A screen of crystals of space group Cmmm for a given density

This record asks which of 12 crystals of space group Cmmm has a density of 5.415 g/cm³, to within 0.300 g/cm³. The density is calculated for one candidate at a time with PW91 in SIESTA.

The candidates and their previously known mean atomic mass are listed here.

| candidate | mean atomic mass (u) |
|---|---|
| VAlO4 | 23.7 |
| ZrGeO4 | 38.0 |
| TiNbO4 | 34.1 |
| Sr3ZrHf2O9 | 57.0 |
| Ni3Pt | 92.8 |
| Re2MoO9 | 51.0 |
| MgZnO2 | 30.4 |
| FeNi3 | 58.0 |
| CaZn2Cu3 | 60.2 |
| TaBiO4 | 75.7 |
| CuPt | 129.3 |
| TaW2O8 | 61.5 |

The choice was guided by earlier results for crystals of space group Cmmm: where the mean atomic mass is higher, the density is mostly higher as well.

The search begins with Sr3ZrHf2O9, whose density comes out at 6.587 g/cm³.

The value is above the target, so Re2MoO9 is chosen for its lower mean atomic mass of 51.0 u. Its result is 5.681 g/cm³.

That matches 5.415 g/cm³ closely enough, so the search stops after two runs.